**Determination of the pressure that gives Ge5SnN8 (R-3m) a specified lattice parameter a**

For Ge5SnN8 (R-3m), the pressure is varied until the calculated lattice parameter a equals 5.806 Å within 0.003 Å. All runs use LDA in GPAW 26.7.0. Calculations are available only at the following settings: 0, 2, 4 and 8 GPa.

The starting point is 2 GPa. The result there is 5.851 Å.

At this stage the result is too high. It is known that pressure usually shortens the lattice parameters. The search therefore moves to 4 GPa, where the value is 5.836 Å.

Using a linear estimate from the last two runs, the target lies at about 8.0 GPa. The nearest available setting, 8 GPa, gives 5.807 Å.

The result is close enough to the target, and the search stops after three runs.